Adjusting the pressure to obtain a chosen density for Nb2SiC (Pmmn)

The aim is to find the pressure at which the density of Nb2SiC (Pmmn) reaches 6.97 g/cm³, within 0.03 g/cm³. Calculations with r2SCAN in VASP are used to answer this. Runs can be performed at 0, 4, 8, 12 and 16 GPa, and at no settings in between.

At 4 GPa, the first calculation gives a value of 6.72 g/cm³.
At this point the result is too low. It is known that pressure raises the density. This points the search toward 8 GPa, where the value is 6.85 g/cm³.
A straight line through the last two runs reaches the target at about 11.7 GPa. The nearest available setting is 12 GPa, which gives 6.97 g/cm³.
The value is close enough to the target, and the search ends after three runs.